### Determination of the strain along [111] under uniaxial stress at which WO3 (ReO3 type) attains a target density

The question addressed was at which strain along [111] under uniaxial stress the density of WO3 (ReO3 type) attains 6.843 g/cm³, within 0.004 g/cm³. It was answered by PBE calculations performed with GPAW. The accessible settings are restricted to -2.4, -1.2, 0, +1.2 and +2.4 %, and no runs are possible at any other value.

Initially, 0 % was used, and 6.867 g/cm³ was obtained.

So far the result is too high. It is known that stretching a crystal usually lowers its density. Accordingly, +1.2 % is chosen as the next setting, and 6.844 g/cm³ is obtained. The target of 6.843 g/cm³ is thus met within the tolerance, and the search is ended after two runs.